You wanted to know which of the 16 thallium-doped crystals has a substitution energy of 8.47 eV, within 0.09 eV. Since the substitution energy has to be calculated for one candidate at a time, I ran them one after another with r2SCAN in the unnamed plane-wave code. The table below lists the distance to the site's neighbours of each candidate, taken from earlier calculations.

```
candidate	crystal structure	defect	mean distance to neighbours (Å)
MgZnCd2TeS3	Pm	Tl-doped, cell of 32 atoms	2.8174
Mg2Pt	I4/mcm	Tl-doped, cell of 24 atoms	2.8621
In2SnBi2	C2/m	Tl-doped, cell of 30 atoms	3.2161
In3AgP2Se2	P-4m2	Tl-doped, cell of 32 atoms	2.6095
Ge7Sn	Amm2	Tl-doped, cell of 32 atoms	2.6024
ScSiSe3	–	Tl-doped, sheet, cell of 40 atoms	2.6417
Sc2AlSi2	P4/mbm	Tl-doped, cell of 30 atoms	2.7548
CdCuAgSiS4	I-4	Tl-doped, cell of 32 atoms	2.7578
Y2CdS4	spinel	Tl-doped, cell of 28 atoms	2.7011
Cs2LiYCl6	Fm-3m	Tl-doped, cell of 40 atoms	3.6603
InBiO3	R3c	Tl-doped, cell of 40 atoms	2.2744
Zn3AlInO6	R3m	Tl-doped, cell of 44 atoms	2.2079
GaInCuAgSe4	I-4	Tl-doped, cell of 32 atoms	2.7045
AlAgO2	P6_3/mmc	Tl-doped, cell of 32 atoms	2.1623
GaCuSe2	I-42d	Tl-doped, cell of 32 atoms	2.6612
MgInAg2F7	Imma	Tl-doped, cell of 44 atoms	2.1746
```

In earlier results for thallium-doped crystals, the ones with a larger distance to the site's neighbours mostly have a lower substitution energy, so I picked candidates with that in mind. I started with Tl-doped Ge7Sn, whose substitution energy came out at 1.08 eV. The value fell short, so I went on to Tl-doped AlAgO2, whose distance to the site's neighbours of 2.1623 Å is smaller. It came out at 8.49 eV. That makes this crystal the one being looked for, and the search stops here.